Out of 11 crystals that contain magnesium, we want the one with a band gap of 0.862 eV, within 0.100 eV. Candidates are calculated in turn with mBJ, using VASP 6.6.1. The atoms sit where a prior r2SCAN relaxation put them.

The mean atomic mass of each candidate is already known and listed here.

```
candidate,mean atomic mass (u)
MgSe (rock salt),51.6
MgZn2Te3 (P3m1),89.6
Mg2GaAgS4 (Pmn2_1),44.3
LaMgAlO4 (I4mm),36.3
Mg3ZnTe4 (Cmmm),81.1
Mg2SiSnO6 (Cm),29.1
MgZnCd2O4 (P1),47.3
MgZn2Te3 (Imm2),89.6
CaMgNCl (I-4m2),28.5
MgHgTeSe (R3m),107.9
Mg2TiSiO6 (R3),22.1
```

Earlier results for crystals that contain magnesium show that those with a higher mean atomic mass mostly have a smaller band gap. We use this to choose the next candidate.

For MgZnCd2O4, the first candidate, the band gap is 2.244 eV.

Since that is too high, we choose Mg3ZnTe4, with a higher mean atomic mass of 81.1 u, and obtain 0.827 eV.

Mg3ZnTe4 gives 0.827 eV, close enough to 0.862 eV, and we stop after two runs.